This section follows a search among 15 bismuth-doped crystals for a change in volume per atom of 3.8 %, within 0.2 %, in which the candidates are calculated one at a time with PBEsol in the unnamed plane-wave code. As a starting point, the following table lists the distance to the site's neighbours for each candidate, as known from earlier calculations.

```
candidate     crystal structure                      defect  mean distance to neighbours (Å)
TaAs                     I4_1md  Bi-doped, cell of 36 atoms                             2.74
IrSn2                  fluorite  Bi-doped, cell of 24 atoms                             2.81
Si4SnC5                     R3m  Bi-doped, cell of 40 atoms                             2.17
In2SnTe                   I-42d  Bi-doped, cell of 32 atoms                             2.92
CaRu4Sn6                  I-42m  Bi-doped, cell of 33 atoms                             2.69
Mg2Pd3Si                   R-3m  Bi-doped, cell of 24 atoms                             2.68
SrCuO2                   P4/mmm  Bi-doped, cell of 32 atoms                             2.18
In4Sn3Pb                  I-42m  Bi-doped, cell of 32 atoms                             3.13
Ge2SnO6                      C2  Bi-doped, cell of 36 atoms                             2.11
Si3GeC2                  Cmc2_1  Bi-doped, cell of 24 atoms                             2.69
ZrSiO4                 I4_1/amd  Bi-doped, cell of 48 atoms                             2.03
Zn2CdHgSe2S2                 Pm  Bi-doped, cell of 32 atoms                             2.76
Ti4HgPbC2                 P-6m2  Bi-doped, cell of 32 atoms                             3.07
Sb4Te5Se                     P1  Bi-doped, cell of 40 atoms                             3.06
Ge4Sn2Te3Se3                 Cm  Bi-doped, cell of 36 atoms                             3.06
```

Earlier results for bismuth-doped crystals show that those with a larger distance to the site's neighbours mostly have a smaller change in volume per atom. This guides the choice among the candidates.

The search starts with Bi-doped IrSn2, and the result is 1.2 %. The value is below the target, and the next candidate is therefore Bi-doped SrCuO2, whose distance to the site's neighbours of 2.18 Å is smaller. Its result is 3.8 %. This time the target is met: Bi-doped SrCuO2 gives 3.8 %, found after two runs.